For Ba2HfTiO6 (P4/mmm), the lattice parameter c should reach 4.100 Å, within 0.005 Å. The pressure needed is found with PBE in VASP. The choice is limited to 0, 3, 6, 9 and 12 GPa, since runs are possible only there.

The search starts at 0 GPa, which gives 4.138 Å. The value so far is too high. Since pressure usually shortens the lattice parameters, the next setting is 6 GPa, which gives 4.090 Å.

The runs at 0 GPa and 6 GPa lie on either side of the target. At 3 GPa, between them, the value is 4.113 Å. The target of 4.100 Å falls between the results for the adjacent settings 3 GPa and 6 GPa, and neither is within the tolerance. Interpolation gives about 4.7 GPa. Of the settings available, 6 GPa is closest, with 4.090 Å.